Biaxial strain in the (100) plane as a control parameter for the in-plane stress of ZnGeSn2O4 (Cm)

Calculations at the PBE level with VASP were used to find the biaxial strain in the (100) plane for which the in-plane stress of ZnGeSn2O4 (Cm) equals -1.6 GPa to within 0.3 GPa. Runs can be performed only at the settings -2.4, -1.2, +1.2 and +2.4 %, and no intermediate values are accessible.

The search was started at +2.4 %, where 2.5 GPa was found.

The value obtained so far was too high. Since more stretching needs more tensile stress, the search moved to -1.2 %, which gave -1.6 GPa. This is within the tolerance, and the search was therefore ended.